We want to find the pressure at which MoSnO4F2 (Pmmm) has a density of 4.27 g/cm³, within 0.01 g/cm³. To find it, we use calculations with PBE, carried out in VASP 6.6.1. Calculations are available only at the following settings: 0, 2, 4 and 6 GPa.

We start at 0 GPa and obtain 4.21 g/cm³.
The value so far is too low. Since pressure raises the density, the next setting should lie on the side this indicates, so we try 4 GPa. It gives 4.33 g/cm³.
Taking the last two runs and joining them with a straight line, we expect the target at roughly 2.0 GPa. The closest available setting, 2 GPa, gives 4.28 g/cm³.
The result lies within the tolerance, so no further runs are needed.